We want to find the share of In replaced by Al at which the mean nearest-neighbour distance of GaIn3O6 (R3) reaches 1.9727 Å, within 0.0100 Å. To answer this, we run calculations with SevenNet-l3i5 in SevenNet 0.13.0. The calculations are possible at 0, 33.3, 66.7 and 100 % and at no other setting.

We begin with a run at 100 %, which gives 1.8865 Å.

I start at one end of the range, and the result falls short. This leaves settings on one side only. With 66.7 %, the value becomes 1.9254 Å.

Drawing a straight line through the last two results, we place the target at about 26 %. At 33.3 %, the nearest setting we can use, the result is 1.9735 Å.

The search stops here, with three runs in total, because this value matches 1.9727 Å closely enough.